This search asks at which biaxial strain in the (0001) plane the mean nearest-neighbour distance of Ti3Ta5C4 (P3m1) reaches 2.2837 Å, within 0.0010 Å. r2SCAN calculations in VASP 6.6.1 answer it. A run is possible at -3, -2, -1 and 0 %, and at no setting in between or beyond.

We start at 0 % and obtain 2.2909 Å. Because the value is too high and stretching a crystal usually moves its atoms apart, the search chooses -1 % next. That run returns 2.2834 Å. This value falls within the tolerance of the target, so the search ends here after two runs.